**Which thickness of a hydrogen-capped film with (100) faces gives Ge (P4_32_12) the band gap we want**

The question is at which thickness of a hydrogen-capped film with (100) faces the band gap of Ge (P4_32_12) reaches 1.68 eV, within 0.02 eV. I answer it with HSE06 calculations in VASP. The geometries are those relaxed with r2SCAN, a separate step with another method. Keep in mind that the setup allows 5.9, 8.9, 11.9 and 14.8 Å and nothing else.

At 5.9 Å, the first run comes out at 2.02 eV. The first run was made at an extreme of the available settings, and the value obtained was too high. Only the settings on one side therefore remain, and 11.9 Å is taken next. It gives 1.62 eV. The target sits between what 5.9 Å and 11.9 Å give. I run 8.9 Å, between them, which gives 1.69 eV. That is within the tolerance, and the search stops here.